The share of As replaced by Sb at which the lattice parameter a of Al7As4P3 (C2) reaches 12.725 Å, within 0.030 Å, is sought by calculations with PBE in Quantum ESPRESSO. No settings other than 0, 25, 50, 75 and 100 % can be used for runs.

The search is started at 75 %, where 13.007 Å is obtained.

This is too high, and one run does not show which way to go, so a second run is made at 25 %. It gives 12.730 Å.

With this, 12.725 Å is reached within the tolerance, and no further setting is tried.